Calculations with PBE in SIESTA 5.4.2 were run on one candidate at a time to find which of 13 crystals of space group P6/mmm had a density of states near the Fermi level of 0.96 states/eV per atom, within 0.03 states/eV per atom.

For each candidate, mean nearest-neighbour distance was available from earlier calculations and is shown here.

| candidate | mean nearest-neighbour distance (Å) |
|---|---|
| LaAg3Si2 | 2.784 |
| SrZn5 | 2.701 |
| BaPd5 | 2.815 |
| CaZn2 | 2.783 |
| WSi2 | 2.541 |
| Si2Sn | 2.682 |
| MoB2 | 1.975 |
| HfC2 | 2.071 |
| LaRu3Sn2 | 2.806 |
| CaCu5 | 2.577 |
| BaPt5 | 2.807 |
| VB2 | 1.926 |
| CaPt5 | 2.765 |

In earlier results for crystals of space group P6/mmm, a higher density of states near the Fermi level was mostly found where the mean nearest-neighbour distance was larger. This trend guided the search.

The first candidate was BaPd5, with a density of states near the Fermi level of 1.00 states/eV per atom.

The result was above the target, so the next candidate had a smaller mean nearest-neighbour distance. This was CaZn2 (2.783 Å), which gave 0.63 states/eV per atom.

To bring the value up toward the target, BaPt5 was taken next for its larger mean nearest-neighbour distance of 2.807 Å. The result was 0.68 states/eV per atom.

Outcome of the search: no match. Following the results and the rule used to choose candidates, the mean nearest-neighbour distance of the wanted crystal was expected to lie between 2.807 Å and 2.815 Å. No untried candidate was in that window. The closest value, 1.00 states/eV per atom, came from BaPd5.